For Sr2NbAlO6 (P4/mmm) we search for the biaxial strain in the (001) plane that gives a strain normal to the plane of 0.53 % within 0.10 %. Each run is an LDA calculation in GPAW. Only -1.6, -0.8, +0.8 and +1.6 % are available as settings for a run.

At −1.6 % the result is 1.16 %. Our last value was too high, and since a crystal that is stretched in a plane usually gets thinner across it, we know where to look next. The run at +0.8 % gives −0.53 %. Drawing a straight line through the last two points puts the target near −0.71 %. So we go to −0.8 %, which gives 0.56 %. This is within the tolerance, and the search is complete after three runs.